Here the goal is a strain normal to the plane of 1.662 % for Ba2ZrTiO6 (P4/mmm), within 0.200 %, and the setting to vary is biaxial strain in the (001) plane. All runs use MACE-MPA-0 in MACE 0.3.16. The available runs are at -2.4, -1.2, +1.2 and +2.4 %, and computing at any other setting was not possible.

At +2.4 %, the first calculation comes out at −1.553 %.
Given that a crystal that is stretched in a plane usually gets thinner across it and that the result is too low, +1.2 % is next. That run returned −0.803 %.
From a linear estimate through the last two runs, the target should be near −2.7 %. The closest available setting, −2.4 %, gives 1.740 %.
With that, the target is met within tolerance and no further runs are needed.

Here are all the runs described above, in the order I made them:

```
strain (%)  normal strain (%)
2.4                    −1.553
1.2                    −0.803
−2.4                    1.740
```